**Crystals of space group Pmma: selection by net spin moment per atom**

For 9 crystals of space group Pmma, the question is which one reaches a net spin moment per atom of 0.61 μB within 0.05 μB. One candidate after another is calculated with PBEsol, using GPAW 26.7.0. Each candidate's density of states near the Fermi level, from earlier calculations, appears in the table below.

```json
[
  {"candidate": "FeNi", "DOS within 0.2 eV of the Fermi level (states/eV per atom)": 0.864},
  {"candidate": "CoPt", "DOS within 0.2 eV of the Fermi level (states/eV per atom)": 1.018},
  {"candidate": "CoPd", "DOS within 0.2 eV of the Fermi level (states/eV per atom)": 1.083},
  {"candidate": "FeCoNi2", "DOS within 0.2 eV of the Fermi level (states/eV per atom)": 0.717},
  {"candidate": "TiCu", "DOS within 0.2 eV of the Fermi level (states/eV per atom)": 1.124},
  {"candidate": "FeNi2Pt", "DOS within 0.2 eV of the Fermi level (states/eV per atom)": 0.775},
  {"candidate": "Fe2CoNi", "DOS within 0.2 eV of the Fermi level (states/eV per atom)": 1.115},
  {"candidate": "MnCrTe2", "DOS within 0.2 eV of the Fermi level (states/eV per atom)": 0.659},
  {"candidate": "Fe3Co", "DOS within 0.2 eV of the Fermi level (states/eV per atom)": 0.663}
]
```

Earlier results for crystals of space group Pmma show that those with a higher density of states near the Fermi level mostly have a smaller net spin moment per atom, and this guides the choice. Calculation begins with Fe3Co, which gives 2.27 μB. A higher density of states near the Fermi level is needed after this high result, and Fe2CoNi, at 1.115 states/eV per atom, is calculated next, giving 1.74 μB. The value is above the target. Moving to a higher density of states near the Fermi level, the search turns to TiCu (1.124 states/eV per atom), which gives 0.07 μB. The search ended without a match. Based on the results gathered and the rule that guided the search, the wanted crystal was expected to have a density of states near the Fermi level between 1.115 states/eV per atom and 1.124 states/eV per atom, yet none of the untried candidates fell within that range. The closest result was that of TiCu, at 0.07 μB.